Using PET-MAD-S 1.6 in UPET 0.3.1, the formation energy is calculated candidate by candidate until one of the 12 crystals that contain niobium comes within 0.06 eV/atom of −1.48 eV/atom. Listed below is the mean nearest-neighbour distance of the candidates, as found in earlier calculations.

```
candidate	structure	mean nearest-neighbour distance (Å)
Nb2Mo3	C2/m	2.756
NbTlGeC	R3m	2.379
Hf3Nb5C5N3	Amm2	2.222
ScNbH2	Pmmm	1.947
ZrNbN2	P4/mmm	2.256
HfNbAlC	P-3m1	2.380
Ti3Nb2Al3	P6_3/mcm	2.672
NbWMo2	Cmm2	2.732
HfTaNb2N4	P-6m2	2.204
HfNbN2	Cm	2.203
Nb6AlSiC4	P-6m2	2.293
NbMo5	P4/mmm	2.740
```

The choice of candidates follows a pattern seen in earlier results for crystals that contain niobium: a larger mean nearest-neighbour distance mostly comes with a higher formation energy. Starting with Nb2Mo3, the calculation gives −0.04 eV/atom. With the result too high, HfNbN2 follows, having a smaller mean nearest-neighbour distance of 2.203 Å. It gives −1.58 eV/atom. That is too low, so a crystal with a larger mean nearest-neighbour distance comes next: ZrNbN2, with 2.256 Å. It gives −1.52 eV/atom. This crystal is the one that was looked for, found after three runs.